At which share of Se replaced by S does the volume per atom of InCuSe2 (I-42d) reach 20.70 Å³, within 0.20 Å³? Calculations with PBEsol in the unnamed plane-wave code answer this. Runs could be performed at 0, 25, 50, 75 and 100 % and at no other settings.

To begin with, a run at 50 % gives 22.34 Å³.

This is too high, and one run does not show which way to go, so a second run is made at 75 %. It gives 21.53 Å³.

Although the last step moved in the right direction, it fell short, and a run further on at 100 % gives 20.75 Å³.

The result falls within the tolerance, which concluded the search.

Below, each of the runs described in this section is listed in the order in which it was made.

```
share replaced (%)	volume per atom (Å³)
50	22.34
75	21.53
100	20.75
```